The question was which pressure brings the minimum direct gap of Na3Y3Se5S (Cm) to 2.711 eV, give or take 0.005 eV. I answered it with rSCAN runs in VASP. All crystal structures come from an earlier relaxation with r2SCAN. Keep in mind that the settings are limited to 0, 1, 2 and 4 GPa.

First I tried 0 GPa. The result was 2.756 eV. The first run used a setting at one end of the range, and its value was too high. So only settings on one side are left. Next I tried 1 GPa. It gives 2.727 eV. A straight line through the last two runs reaches the target at about 1.6 GPa. The nearest available setting is 2 GPa. It gave 2.700 eV. 1 GPa and 2 GPa are neighbours among the settings. The target of 2.711 eV lies between their results, but neither is within the tolerance. The closest is 2 GPa, with 2.700 eV. A straight line between the two reaches the target at about 1.6 GPa.

This table sums up the runs above, in order.

| pressure (GPa) | minimum direct gap (eV) |
|---|---|
| 0 | 2.756 |
| 1 | 2.727 |
| 2 | 2.700 |